### A target effective electron mass among single layers

There are 8 single layers to choose from. We want an effective electron mass of 0.9 mₑ, with a tolerance of 0.1 mₑ. VASP computes one candidate at a time with r2SCAN. The geometry of each crystal was first relaxed with r2SCAN+rVV10. The minimum direct gaps below are taken from earlier calculations, one per candidate.

| candidate | minimum direct gap (eV) |
|---|---|
| WMoO6 | 2.6 |
| BN | 5.4 |
| MoTeSe | 1.4 |
| SnBiSbTe4 | 0.9 |
| GeSnSb4Te8 | 0.8 |
| WMoTe4 | 1.2 |
| GeSnS3 | 2.2 |
| Tl2O | 1.2 |

We limit the rule to single layers. For these, earlier results show that a larger minimum direct gap mostly means a larger effective electron mass. The next candidate is chosen accordingly. The first calculation is for GeSnS3. It yields 0.5 mₑ. The value falls short of the target. We pick a larger minimum direct gap. BN has 5.4 eV and yields 0.9 mₑ. The result meets 0.9 mₑ. So this crystal is the answer.